One candidate at a time, the surface energy of 11 films with (100) faces that contain nickel is calculated with EAM in LAMMPS until one comes to 1.80 J/m² within 0.03 J/m².

Earlier calculations give the following mean nearest-neighbour distance for each candidate.

| candidate | crystal structure | film | mean nearest-neighbour distance (Å) |
|---|---|---|---|
| FeNi3(100) | I4/mmm | 3.5 Å | 2.48 |
| Fe3Co2Ni(100) | Cmmm | 7.8 Å | 2.43 |
| Fe3Ni2Pt(100) | Cmmm | 7.2 Å | 2.49 |
| FeNi4Pd2(100) | C2/m | 4.2 Å | 2.50 |
| FeNi2Pd2Pt(100) | C2 | 4.3 Å | 2.53 |
| NiCu5(100) | C2/m | 18.4 Å | 2.53 |
| TaNi3(100) | Pmmn | 8.5 Å | 2.48 |
| Al2CoNi(100) | P2_1 | 4.6 Å | 2.40 |
| FeCo2Ni(100) | I-4m2 | 7.0 Å | 2.48 |
| Ni5Ag2(100) | C2/m | 5.1 Å | 2.50 |
| Fe2Ni5(100) | C2/m | 5.0 Å | 2.42 |

Earlier results for films with (100) faces that contain nickel show that those with a larger mean nearest-neighbour distance mostly have a lower surface energy, which guides the choice.

Candidate one is FeNi4Pd2(100): 1.85 J/m². Too high, so the search moves to a larger mean nearest-neighbour distance and takes FeNi2Pd2Pt(100), with 2.53 Å. The result is 1.78 J/m². This crystal is the one sought, and the search ends.